For Ir (fcc), we are looking for the share of Ir replaced by Rh that gives an entropy at 298 K of 34.3 J/(K·mol of atoms) within 0.2 J/(K·mol of atoms). Each run is a PET-OMAD-S calculation in UPET. We can carry out the calculations at 0, 25, 50, 75 and 100 %, and at no other settings.

Starting from 75 %, we get 31.0 J/(K·mol of atoms).

Too low so far. To see which way the value moves, we ran a second point at 50 % and got 32.1 J/(K·mol of atoms).

A straight line through the last two runs reaches the target at about 0 %. The nearest setting we can use is 0 %, which gives 34.2 J/(K·mol of atoms).

This is close enough to the target of 34.3 J/(K·mol of atoms), and we stop after three runs.